Finding the biaxial strain in the (0001) plane that gives GeSb2Te4 (R-3m) the wanted density

To find the biaxial strain in the (0001) plane for which the density of GeSb2Te4 (R-3m) equals 6.725 g/cm³ within 0.005 g/cm³, we run a series of PBEsol calculations in the unnamed code. Runs are only possible at the following settings: -2.4, -1.2, 0, +1.2 and +2.4 %.

The search begins at 0 %, with a result of 6.798 g/cm³. It is well established that stretching a crystal usually lowers its density. With the current value too high, the sensible next choice is +1.2 %, and it yields 6.734 g/cm³. Going the right way, but not yet far enough, we take the next run at +2.4 % and obtain 6.709 g/cm³. The target of 6.725 g/cm³ falls in the gap between two neighbouring settings, +1.2 % and +2.4 %. Since neither result is within the tolerance, there is no setting to report. The best available is +1.2 %, which gives 6.734 g/cm³, and a linear estimate between the two places the target at about +1.6 %.